The question was at which strain along [0001] under uniaxial stress the volume per atom of Sc2AlGa3N6 (P3m1) reaches 9.775 Å³, within 0.010 Å³. It was answered by calculations with PBEsol in VASP. Only -2, -1, 0, +1 and +2 % are available as settings for these runs.

At +1 %, the first run gave 9.905 Å³. The run so far gave a value that is too high, and stretching a crystal usually gives it more volume. This points towards 0 %, which was run next and gave 9.838 Å³. By a linear estimate through the last two runs, about -0.9 % would be needed. At -1 %, the nearest setting available, 9.773 Å³ was obtained. This agrees with the target of 9.775 Å³ within the tolerance. In total, three runs were made.